**Identifying a crystal with a given c-axis Drude plasma energy among crystals of space group P4/mmm that contain platinum**

Among 11 crystals of space group P4/mmm that contain platinum, we look for a c-axis Drude plasma energy of 8.190 eV, allowing a tolerance of 0.100 eV. The c-axis Drude plasma energy is computed with r2SCAN in the unnamed plane-wave code, one candidate at a time.

Earlier calculations provide the Fermi velocity for every candidate. These values are collected below.

| candidate | mean Fermi velocity (×10⁵ m/s) |
|---|---|
| NbPtRh2 | 3.832 |
| Al2PtMo | 3.068 |
| CdPt | 10.664 |
| AlCuPt2 | 6.583 |
| MgNbPt2 | 6.230 |
| CuPt | 4.020 |
| Pt2WMo | 4.346 |
| NbPtMo2 | 5.206 |
| Ta2PtW | 4.052 |
| NbPtRu2 | 4.846 |
| ZnPt | 11.946 |

In crystals of space group P4/mmm that contain platinum, as earlier results show, those with a higher Fermi velocity mostly also have a higher c-axis Drude plasma energy. The search is directed accordingly. The first candidate is CuPt, with a c-axis Drude plasma energy of 6.388 eV. This is too low, so a crystal with a higher Fermi velocity comes next: AlCuPt2, whose Fermi velocity is 6.583 ×10⁵ m/s. It gives 5.249 eV. With AlCuPt2, the value moves away from the target rather than toward it, showing that the Fermi velocity is not the only factor. The search goes on. Since the result is too low, the next candidate should have a higher Fermi velocity. We choose ZnPt, with 11.946 ×10⁵ m/s, and obtain 8.920 eV. The last two results define a straight line that reaches the target at a Fermi velocity of about 10.880 ×10⁵ m/s. The nearest candidate still available is CdPt, with 10.664 ×10⁵ m/s, and its result is 8.206 eV. This crystal is therefore the one that was sought, and the search ends after four runs.